The goal is to find the pressure at which the lattice parameter c for Ti2Ta2NbC5 (R3m) comes to 37.848 Å, within 0.010 Å. I ran PBEsol calculations in VASP at several settings. Only 0, 1.5, 3 and 4.5 GPa are available as settings for the runs, so intermediate values can't be checked directly.

I started at 1.5 GPa and got 37.878 Å.
The current value is too high, and pressure usually shortens the lattice parameters. That makes 3 GPa the sensible next step. It gave 37.816 Å.
The target of 37.848 Å falls between the results for 1.5 GPa and 3 GPa, two neighbouring settings, yet neither one is close enough. 1.5 GPa comes nearest at 37.878 Å. Interpolating linearly between them puts the target at roughly 2.2 GPa.